We search 16 crystals of space group R3m for an effective electron mass of 0.325 mₑ, within 0.040 mₑ, running PW91 in SIESTA 5.4.2 for one candidate at a time. We start from the minimum direct gap of each candidate, known from earlier calculations:

| candidate | minimum direct gap (eV) |
|---|---|
| AlAgPt3O8 | 1.019 |
| AlInO3 | 2.113 |
| Al7Sb4P3 | 0.380 |
| MgZn4S5 | 2.267 |
| ScZnAlO4 | 3.312 |
| ScAgPt3O8 | 1.113 |
| InBN2 | 0.817 |
| Mg2Zn2GeO5 | 1.180 |
| GaInP2 | 0.484 |
| Ba4GeTe4Se | 0.862 |
| AlInAs2 | 0.335 |
| Sr4GeTe4Se | 1.059 |
| Mg4CdS5 | 2.350 |
| Mg3Hg2SeS4 | 0.515 |
| Mg3Cd2TeS4 | 0.421 |
| Zn4HgS5 | 0.923 |

We choose candidates with one rule in mind: in earlier results for crystals of space group R3m, those with a larger minimum direct gap mostly had a larger effective electron mass.

The calculation for GaInP2, our first candidate, gives an effective electron mass of 0.058 mₑ. The result is below the target, which points to a crystal with a larger minimum direct gap. For ScAgPt3O8, with a minimum direct gap of 1.113 eV, the value obtained is 1.421 mₑ. Following a straight line through the last two points, we look for a minimum direct gap near 0.607 eV. That leads to Mg3Hg2SeS4 (0.515 eV), with a result of 0.109 mₑ. That's too low, so next is a crystal with a larger minimum direct gap: AlAgPt3O8, at 1.019 eV. It gives 1.107 mₑ. From the last two results, a linear estimate places the target at a minimum direct gap of about 0.624 eV. Among the candidates left, InBN2 with 0.817 eV is nearest. It gives 0.151 mₑ. Drawing a straight line through the two latest results gives a minimum direct gap of about 0.854 eV. We take Ba4GeTe4Se, at 0.862 eV the closest of those left, and get 0.347 mₑ. That matches the target within the tolerance. This crystal is the one we were looking for.